Which of 9 crystals of space group Pnma has a shear modulus of 28 GPa, within 2 GPa? I calculated the shear modulus with PET-OMAD-S in UPET 0.3.1, one candidate at a time.

I start from the mean nearest-neighbour distances obtained in earlier calculations, which the table below gives for each candidate.

| candidate | mean nearest-neighbour distance (Å) |
|---|---|
| ScPdSi | 2.56 |
| TlAgTe | 2.94 |
| PtSi | 2.42 |
| TiCu | 2.54 |
| TiNiSi | 2.38 |
| ZrO2 | 1.99 |
| NaCaI3 | 3.06 |
| LaSi | 2.80 |
| LuPtSi | 2.61 |

For crystals of space group Pnma, earlier results indicate that a larger mean nearest-neighbour distance mostly goes with a smaller value of shear modulus, and I chose the candidates with this in mind. My first calculation was for LuPtSi. The result is 55 GPa. Since the result is too high, the next candidate has a larger mean nearest-neighbour distance. I chose TlAgTe (2.94 Å), which gives 10 GPa. A straight line through the last two results puts the target at a mean nearest-neighbour distance of about 2.81 Å. Of the remaining candidates, LaSi comes closest (2.80 Å), and it gives 32 GPa. I made three runs in total and did not find the crystal I was looking for. By the rule behind the search and the values obtained, its mean nearest-neighbour distance should lie between 2.80 Å and 2.94 Å. None of the candidates left untried falls in that window. The nearest value came from LaSi, with 32 GPa.